### Finding a crystal with a given volume per atom among crystals of space group Cmcm that contain aluminium

This example searches among 12 crystals of space group Cmcm that contain aluminium. The goal is a volume per atom of 29.3 Å³, within 0.7 Å³. Each run calculates one candidate with PET-OMat-S in UPET.

The mean atomic mass of each candidate is already known. It is listed below.

| candidate | mean atomic mass (u) |
|---|---|
| TiAlAg2 | 72.65 |
| Al3CoNiCu | 43.69 |
| Al2Ru | 51.68 |
| Al2GaSb3 | 81.49 |
| Al2GaP3 | 36.10 |
| ZrAl | 59.10 |
| AlCu2 | 51.36 |
| Al2GaN3 | 27.62 |
| LaAl | 82.95 |
| Al2Cu | 39.17 |
| Al2GaAs3 | 58.08 |
| YAlGe | 62.84 |

What do earlier results tell us? For crystals of space group Cmcm that contain aluminium, the volume per atom is mostly larger when the mean atomic mass is higher. We pick candidates with this in mind.

The first candidate is Al2GaN3. Its volume per atom comes out as 10.5 Å³. We are too low. A crystal with a higher mean atomic mass should help. Al2GaSb3 has 81.49 u and gives 29.0 Å³. The search ends here, since this crystal is the one we looked for.